## Searching among crystals of space group P-6m2 for a given maximum zone-centre phonon frequency without LO shift

This section searches 9 crystals of space group P-6m2 for a crystal with a maximum zone-centre phonon frequency without LO shift of 170.76 cm⁻¹, to within 10.00 cm⁻¹. Each candidate in turn is calculated in VASP 6.6.1 with r2SCAN. Already available for all candidates is the mean atomic mass, listed in the following table.

```
candidate  mean atomic mass (u)
SrAlSn                    77.77
SrAlGe                    62.41
Nb4Se3S                   80.07
SrAlSi                    47.56
TaVN2                     64.98
Pb4Se3S                  137.22
BaAlSn                    94.34
Ti2SiGe                   49.11
Sc3GaN4                   32.58
```

Within crystals of space group P-6m2, earlier results show the maximum zone-centre phonon frequency without LO shift mostly falling as the mean atomic mass rises, so that a higher mean atomic mass points to a lower maximum zone-centre phonon frequency without LO shift. This guides the selection.

The first candidate is BaAlSn, whose maximum zone-centre phonon frequency without LO shift comes out at 311.02 cm⁻¹.

Since the value exceeds the target, the search moves to Pb4Se3S, whose mean atomic mass of 137.22 u is higher. Its result is 176.66 cm⁻¹.

Here the target of 170.76 cm⁻¹ is met, and the crystal in question has been found after two runs.